This search looks for the share of N replaced by As that brings the maximum zone-centre vibration frequency of BN (zinc blende) to 809.9 cm⁻¹ (tolerance 20.0 cm⁻¹). Calculations use PBEsol in VASP 6.6.1. The available settings are limited to 0, 25, 50, 75 and 100 %, and the answer must be sought among these.

The first run, at 0 %, gives 1150.8 cm⁻¹. Since the first run already used an extreme setting and its value was too high, the search can only move one way. 50 % is next and gives 940.3 cm⁻¹.

Going by a linear estimate, about 81 %. The nearest setting is 75 %, giving 807.8 cm⁻¹. That matches 809.9 cm⁻¹ within the tolerance. Search finished.

Here are all the runs from above, in the order they were made:

| share replaced (%) | max. vibration at Γ (cm⁻¹) |
|---|---|
| 0 | 1150.8 |
| 50 | 940.3 |
| 75 | 807.8 |